To find the biaxial strain in the (010) plane for which the density of ZrTiO4 (Cm) equals 4.254 g/cm³ within 0.010 g/cm³, we run a series of rigid-ion Morse calculations in LAMMPS. Runs are only possible at the following settings: -2.4, -1.2, 0, +1.2 and +2.4 %.

The first run, at 0 %, gives 4.111 g/cm³. It is well established that stretching a crystal usually lowers its density. With the current value too low, the sensible next choice is -2.4 %, and it yields 4.250 g/cm³. The result falls within the tolerance, which completes the search in two runs.